Using SevenNet-0 in SevenNet, I calculate the maximum zone-centre phonon frequency without LO shift of one candidate at a time, looking among 12 crystals of space group P-31m for a value of 455.4 cm⁻¹ within 10.0 cm⁻¹.

Earlier calculations supply the following volumes per atom for the candidates.

```
candidate  volume per atom (Å³)
Ta6CN2                   13.744
V6CN2                    10.713
Nb6C5S                   12.375
SrBi2Se6                 32.736
Cu5Pb2O6                 13.929
Na5Pb2O6                 15.969
Hg2SnF6                  17.621
Nb6AsC5                  12.648
Au5Pb2O6                 16.526
Nb6CN2                   14.024
NiSb2O6                  11.847
ZrGe2O6                  10.818
```

Within crystals of space group P-31m, earlier results link a larger volume per atom to a lower maximum zone-centre phonon frequency without LO shift in most cases. I let this steer the search. The first candidate is Hg2SnF6, and its maximum zone-centre phonon frequency without LO shift comes out as 293.1 cm⁻¹. That is too low, so I turn to a crystal with a smaller volume per atom: NiSb2O6, at 11.847 Å³. It gives 617.1 cm⁻¹. The linear estimate from the last two runs is a volume per atom near 14.729 Å³. The closest remaining candidate is Nb6CN2, at 14.024 Å³. It gives 543.6 cm⁻¹. A linear estimate places the target at about 16.636 Å³ in volume per atom. Among the remaining crystals, Au5Pb2O6 (16.526 Å³) is nearest. Its result is 450.4 cm⁻¹. It matches the target of 455.4 cm⁻¹, and I stop after four runs.